The question to be answered is which of 14 crystals that contain tantalum has a density of states near the Fermi level of 0.223 states/eV per atom, within 0.040 states/eV per atom. The density of states near the Fermi level is calculated for one candidate at a time with SCAN in GPAW 26.7.0. Below, each candidate is listed together with its known mean atomic mass.

| candidate | structure | mean atomic mass (u) |
|---|---|---|
| TaC | rock salt | 96.5 |
| TaC | P6_3/mmc | 96.5 |
| TaSe4 | P4/mcc | 99.4 |
| TaSi | I-4m2 | 104.5 |
| TaAl3 | I4/mmm | 65.5 |
| TaPtRu2 | Heusler | 144.5 |
| TaNbC2 | P-6m2 | 74.5 |
| TaS4 | P4/mcc | 61.8 |
| TiTaW2 | Pmmm | 149.1 |
| TaGe | P6_3/mmc | 126.8 |
| TaCo6W | P4/mmm | 89.8 |
| TaB2 | P6/mmm | 67.5 |
| TaNbCo6 | P4/mmm | 78.4 |
| TaGe | zinc blende | 126.8 |

Earlier results for crystals that contain tantalum show that those with a higher mean atomic mass mostly have a higher density of states near the Fermi level. This is used to guide the choice of the next candidate. For TaPtRu2, taken first, the density of states near the Fermi level comes out as 1.170 states/eV per atom. Since the result exceeds the target, the next candidate should have a lower mean atomic mass. TaS4 is chosen (61.8 u), and 0.201 states/eV per atom is obtained. This result is within the tolerance of the target, so the search among the crystals is complete.